This search went through 12 crystals that contain selenium to find one with a minimum direct gap of 2.5 eV, within 0.1 eV, with the minimum direct gap obtained for each candidate in turn from HSE06@PBE calculations in GPAW. The crystal structures had been relaxed beforehand with PBEsol. Before the search, the mean atomic mass of every candidate was already known. The values are listed here.

| candidate | structure | mean atomic mass (u) |
|---|---|---|
| GeSnSeS | R3m | 75.6 |
| ZrSe2 | Pbcn | 83.1 |
| Pb3Te2Se | P-3m1 | 159.3 |
| Ge3Sn2Te4Se | Cm | 104.5 |
| ZnCdSi2Se6 | R3 | 70.8 |
| MgZnAl4Se8 | F-43m | 59.2 |
| Cd10TeSe8S | Cm | 95.8 |
| NaNbSe2 | P6_3/mmc | 68.5 |
| ZnBeCdSe3 | P3m1 | 70.6 |
| NaBiTeSe | R3m | 109.6 |
| Na2Li2SeO | R3m | 25.8 |
| HgPbSeS | P3m1 | 129.7 |

For crystals that contain selenium, earlier results had shown that the mean atomic mass and the minimum direct gap mostly moved in opposite directions, with a higher mean atomic mass giving a smaller minimum direct gap. We relied on this when choosing.

The first candidate was Pb3Te2Se, whose minimum direct gap came out at 0.9 eV.

Because the last result was too low, Cd10TeSe8S, with a lower mean atomic mass of 95.8 u, was calculated next and gave 1.1 eV.

That was too low, so a crystal with a lower mean atomic mass came next: Na2Li2SeO, whose mean atomic mass was 25.8 u. It gave 2.6 eV.

This crystal met the requirement, and no further candidates were checked.